### Which of the crystals with the rock-salt structure had the wanted minimum direct gap

Which of 12 crystals with the rock-salt structure had a minimum direct gap of 4.120 eV, within 0.100 eV? The minimum direct gap was calculated for one candidate at a time with HSE06+D3(BJ) in VASP. The atomic positions and cells came from an earlier relaxation with PBE. Each candidate's mean atomic mass was already available and is listed below.

| candidate | mean atomic mass (u) |
|---|---|
| NaI | 74.9 |
| NaCl | 29.2 |
| CsCl | 84.2 |
| NaF | 21.0 |
| GaN | 41.9 |
| MgO | 20.2 |
| MgSe | 51.6 |
| SrSe | 83.3 |
| SrTe | 107.6 |
| CaSe | 59.5 |
| BaSe | 108.2 |
| NaBr | 51.4 |

Among crystals with the rock-salt structure, a higher mean atomic mass had mostly gone together with a smaller minimum direct gap in earlier results. The search made use of this.

1. The calculation for MgO, the first candidate, gave 6.152 eV.
2. With the result too high, the next pick was CaSe, whose mean atomic mass was higher at 59.5 u. It gave 4.081 eV.

With that result, the search had found its crystal after two runs.